A search through crystals of space group P-4m2 that contain germanium for a wanted value of elastic constant C44

Problem: among 11 crystals of space group P-4m2 that contain germanium, find one with an elastic constant C44 within 7.0 GPa of 84.0 GPa. Method: PET-OMAD-S, in UPET 0.3.1, calculating one candidate after another. We start from known values. The mean nearest-neighbour distance of each candidate has been calculated before, and the table shows the results.

<table>
<tr><th>candidate</th><th>mean nearest-neighbour distance (Å)</th></tr>
<tr><td>Ti2Pt2SiGe</td><td>2.54</td></tr>
<tr><td>SiGe2Sn</td><td>2.48</td></tr>
<tr><td>Si7Ge</td><td>2.36</td></tr>
<tr><td>GeSiC2</td><td>1.92</td></tr>
<tr><td>SiGe2Pb</td><td>2.51</td></tr>
<tr><td>SiGe3</td><td>2.42</td></tr>
<tr><td>GeSnPb2</td><td>2.80</td></tr>
<tr><td>Si5Ge6Sn</td><td>2.42</td></tr>
<tr><td>SiGe2C</td><td>2.14</td></tr>
<tr><td>GeC3</td><td>1.72</td></tr>
<tr><td>Si2GeSn</td><td>2.47</td></tr>
</table>

Among crystals of space group P-4m2 that contain germanium, a larger mean nearest-neighbour distance mostly goes with a lower elastic constant C44, according to earlier results. This helps us choose the next candidate.

The first candidate is Si2GeSn, and its elastic constant C44 comes out as 46.2 GPa.

This is too low, so we turn to a crystal with a smaller mean nearest-neighbour distance: Si7Ge, with 2.36 Å. It gives 61.2 GPa.

The linear estimate from the last two results is a mean nearest-neighbour distance of about 2.19 Å. We take SiGe2C, whose mean nearest-neighbour distance of 2.14 Å is nearest, and obtain 90.4 GPa.

The result fits the target of 84.0 GPa, so this is the crystal we wanted. In all, the search took three runs.